For Ga5CuSe8 (P-42m), the question is what strain along [110] under uniaxial stress gives a mean nearest-neighbour distance of 2.3984 Å, within 0.0005 Å. Runs at different settings were calculated in UPET 0.3.1 with PET-MAD-S 1.6. Only a fixed set of settings is available for the runs, namely -3.6, -2.4, -1.2 and 0 %.

At 0 %, the first calculation gives 2.4091 Å.

The current result is too high. From physics it is known that stretching a crystal usually moves its atoms apart. Following this, the next run used −1.2 % and gave 2.4054 Å.

Following a straight line through the last two points, the target should be reached at about −3.5 %. At −3.6 %, the closest setting available, the result is 2.3986 Å.

The run at −3.6 % gives 2.3986 Å, which is close enough to 2.3984 Å. This took three runs.